### Target elastic constant C33 within crystals of four elements

Target: an elastic constant C33 of 53.0 GPa within 3.0 GPa, among 10 crystals of four elements. Each candidate is calculated in turn with PET-OMat-S+D3(BJ) in UPET. From previous calculations, the candidates have the following mean nearest-neighbour distances:

| candidate | structure | mean nearest-neighbour distance (Å) |
|---|---|---|
| Cd3HgTe3S | R3m | 2.6655 |
| In2BAs2P | I-4m2 | 2.3617 |
| Be3HgSeS3 | P3m1 | 2.1536 |
| LuScB2S6 | R-3 | 1.9729 |
| Hg5TeSe2S2 | R3m | 2.6284 |
| SnBi2Sb2Te7 | P-3m1 | 3.0686 |
| LiGa2AgS4 | I-42m | 2.3332 |
| Ga2CdSiAs4 | I-42m | 2.4234 |
| Cs2SnPbCl6 | P4/m | 2.9659 |
| BiPTe2Se | R3m | 2.8607 |

Earlier results for crystals of four elements show that a larger mean nearest-neighbour distance mostly goes with a lower elastic constant C33. This guides the choice of candidates.

LuScB2S6 first. Its elastic constant C33 comes out as 79.5 GPa. The result is too high, which points to a larger mean nearest-neighbour distance. The next candidate is therefore Be3HgSeS3, with a mean nearest-neighbour distance of 2.1536 Å, and it gives 194.3 GPa. For Be3HgSeS3 the value went the wrong way, so mean nearest-neighbour distance is not the only factor. Continuing. A larger mean nearest-neighbour distance should lower the result, so SnBi2Sb2Te7 (3.0686 Å) is calculated next, giving 40.2 GPa. Linear estimate for mean nearest-neighbour distance: about 2.9926 Å. Next Cs2SnPbCl6, the nearest remaining at 2.9659 Å: 54.2 GPa. Close enough to 53.0 GPa, so this is the crystal sought.